The question is which strain along [0001] under uniaxial stress brings the transverse strain of Zr2HfNb2N5 (R3m) to -0.256 %, within 0.030 %. Calculations with r2SCAN in the unnamed plane-wave code answer it. The set of possible settings is limited to -1, -0.5, +0.5 and +1 %.

At +1 %, the first result is -0.325 %. So far the result is too low. Since a crystal that is stretched in one direction usually shrinks across it, the next setting is -0.5 %. It gave 0.176 %. The target lies between the results at -0.5 % and +1 %. The next run is at +0.5 %, between the two. It gives -0.162 %. The results for +0.5 % and +1 % straddle -0.256 %. These settings are neighbours. Neither result is close enough. +1 % gives the nearest value, -0.325 %. A straight line between the two results meets the target near +0.79 %.

The table lists every run described above, in the order made.

| strain (%) | transverse strain (%) |
|---|---|
| 1 | -0.325 |
| -0.5 | 0.176 |
| 0.5 | -0.162 |